We ask which of 12 crystals of two elements has a maximum zone-centre phonon frequency without LO shift of 208.5 cm⁻¹, within 10.0 cm⁻¹. We compute the maximum zone-centre phonon frequency without LO shift for one candidate at a time with vdW-DF-cx in SIESTA 5.4.2.

For each candidate, the mean nearest-neighbour distance is known from previous calculations. These values are shown below.

| candidate | mean nearest-neighbour distance (Å) |
|---|---|
| BaIn (CsCl type) | 3.6418 |
| TaC (rock salt) | 2.2275 |
| AuBr (P4_2/ncm) | 2.5273 |
| LiI (wurtzite) | 2.7965 |
| CoCl2 (CdI2 type) | 2.3910 |
| TlBi2 (P6/mmm) | 3.3300 |
| LaAs (rock salt) | 3.0729 |
| In2Si (antifluorite) | 2.9143 |
| HfZn2 (cubic Laves) | 2.7018 |
| As2Se3 (C2/m) | 2.5782 |
| HfB (rock salt) | 2.4048 |
| WSe2 (P6_3/mmc) | 2.5593 |

Previous results on crystals of two elements indicate that the maximum zone-centre phonon frequency without LO shift is mostly lower where the mean nearest-neighbour distance is larger. The search relies on this trend.

The search begins with TlBi2. Its maximum zone-centre phonon frequency without LO shift is 78.0 cm⁻¹.

The value lies below the target, so we move to a smaller mean nearest-neighbour distance. In2Si has 2.9143 Å and gives 184.6 cm⁻¹.

A straight line through the last two results puts the target at a mean nearest-neighbour distance of about 2.8211 Å. Among the remaining candidates, LiI comes nearest, at 2.7965 Å. It gives 303.3 cm⁻¹.

A total of three runs did not yield the wanted crystal. The search rule, together with these results, points to a mean nearest-neighbour distance between 2.7965 Å and 2.9143 Å. None of the untried candidates has a mean nearest-neighbour distance within these bounds. The result closest to the target was that of In2Si, at 184.6 cm⁻¹.